**Finding the biaxial strain in the (001) plane at which NbMo3As4 (Pm) reaches a target in-plane stress**

The task is to find the biaxial strain in the (001) plane at which NbMo3As4 (Pm) has an in-plane stress of -0.96 GPa, to within 0.20 GPa. Calculations with PBEsol, performed in the unnamed plane-wave code, provide the answer. Only the settings -1, -0.5, +0.5 and +1 % can be used in the calculations.

At +1 %, the calculation yields 2.01 GPa. The value obtained so far is too high. Since more stretching needs more tensile stress, the next run uses +0.5 %, which gives 1.02 GPa. A linear estimate from the last two runs places the target near -0.50 %. We therefore run at -0.5 %, the closest setting available, and obtain -1.05 GPa. This result lies within the tolerance of the target, and the search ends here.